### Finding the biaxial strain in the plane normal to [001] at which MoP (P-6m2) reaches a target volume per atom

Target: a volume per atom of 14.51 Å³ ± 0.08 Å³ for MoP (P-6m2). Runs with PBE in the unnamed code vary the biaxial strain in the plane normal to [001] until the target is met. Runs are possible only at -3.12, -1.94, -1.57, -1.54, 0, +3.51, +4.17 and +4.94 %.

The first try uses -3.12 % and yields 13.93 Å³. The current result is too low. It is known that stretching a crystal usually gives it more volume. This points to 0 %, which gives 14.54 Å³.

The value falls within the tolerance. No further run is needed. Between the runs, an interpolation puts exactly 14.51 Å³ at about -0.1534 %.